### Screening crystals that contain gallium for a target band gap

This brief records a search among 14 crystals that contain gallium for a band gap of 0.8 eV (tolerance 0.1 eV). Each candidate is calculated in turn with VASP at the r2SCAN+rVV10 level. All calculations start from geometries previously relaxed with PBEsol.

The mean atomic mass of each candidate is already known and is listed below.

| candidate | mean atomic mass (u) |
|---|---|
| Al2Ga3N5 (Cm) | 33 |
| Al3Ga2N5 (R3m) | 29 |
| GaIn3AsN3 (Amm2) | 66 |
| Al3GaAsN3 (Amm2) | 33 |
| Al2Ga2GeO8 (C2/m) | 30 |
| GaInCu2O4 (P2/m) | 47 |
| GaInCdO4 (R3m) | 52 |
| GaIn4Sb3P2 (Cm) | 96 |
| YScGaAu (P-43m) | 100 |
| Al3Ga2InP6 (Cm) | 43 |
| Sc2AlGa3P3N3 (Cm) | 38 |
| GaBSbN (Pmm2) | 54 |
| GaBPN (P3m1) | 31 |
| GaPt3 (Cu3Au type) | 164 |

Among crystals that contain gallium, a higher mean atomic mass has in earlier results mostly gone together with a smaller band gap. The search makes use of this tendency.

The first result, for GaBSbN, is 0.0 eV.

The value lies below the target. Moving to a lower mean atomic mass, the next choice is Al2Ga2GeO8 (mean atomic mass: 30 u), with the result 3.6 eV.

The straight line through the two most recent results reaches the target near a mean atomic mass of 49 u. GaInCu2O4, with 47 u, is the closest candidate left. Its result is 0.9 eV.

This candidate satisfies the target within the tolerance, which completes the search after three runs.